For CdPd5Se (P4/mmm), the lattice parameter c depends on share of Pd replaced by Pt. The aim is a value of 7.156 Å, within 0.001 Å. The calculations are done with PBE in VASP. The settings at which a calculation may be performed are restricted to 0, 5, 10 and 20 %.

The first result is 7.128 Å. It comes from the run at 0 %. The first run used a setting at one end of the range. Its result was too low. Only settings on one side remain. The next run uses 10 %. It gives 7.145 Å.

Draw a straight line through the last two results. It meets the target near 16.5 %. The closest setting is 20 %, which gives 7.157 Å. The target is 7.156 Å, and this is within the tolerance. We stop here.